The mean nearest-neighbour distance of MoO2 (single layer) as a function of share of Mo replaced by Nb

At which share of Mo replaced by Nb does the mean nearest-neighbour distance of MoO2 (single layer) come to 2.0699 Å, within 0.0020 Å? We answer this with optB88-vdW calculations in CP2K. Calculations are available only at 0, 25, 50, 75 and 100 %.

The calculation at 50 %, the starting point, gives 2.0547 Å.

This is below the target, and a single run does not show which way to move, so a second run is made at 100 %. It gives 2.0905 Å.

Drawing a straight line through the last two results gives about 71 % for the target. At 75 %, the nearest setting available, the result is 2.0696 Å.

With this, the search for 2.0699 Å is complete after three runs.